For AlN (wurtzite), we look for the strain along [11-20] under uniaxial stress at which the minimum direct gap comes to 5.56 eV, within 0.01 eV. Each run is a calculation with G0W0@PBE in VASP 6.6.1. The crystal structures were relaxed beforehand with PBEsol, a different method from the one used for these values. Calculations are available only at the following settings: 0, +1, +2 and +3 %.

Our starting point is 0 %, which gives 5.80 eV. Since the first run already sat at one end of the range of settings and its value was too high, the remaining candidates all lie on one side of it. Of these, +2 % comes next, and it gives 5.64 eV. From a straight line through the two most recent results, the target lies at about +3.0 %. So the next run is at +3 %, the nearest available setting. It gives 5.56 eV. With this, the target of 5.56 eV is met within the tolerance, and the search is complete.

The runs described above are set out in the next table, in the same order in which they were carried out.

```
strain (%)  minimum direct gap (eV)
0                              5.80
2                              5.64
3                              5.56
```